Finding the thickness of a film with (110) faces that gives Li3As (Fm-3m) a chosen band gap

I want to find the thickness of a film with (110) faces at which Li3As (Fm-3m) has a band gap of 0.982 eV, within 0.020 eV. For this I use PBE+D3(BJ) in VASP. I should add that the structures themselves were relaxed earlier with PBE, not with the method used for these values. Keep in mind that the only settings I am able to compute are 6.5, 10.8, 15.2 and 19.5 Å.

At 15.2 Å I obtain 1.126 eV. Too high, then. I do not yet know which way to move, so I try 10.8 Å, which gives 0.986 eV. The result lies within the tolerance of the target, so I am done after two runs.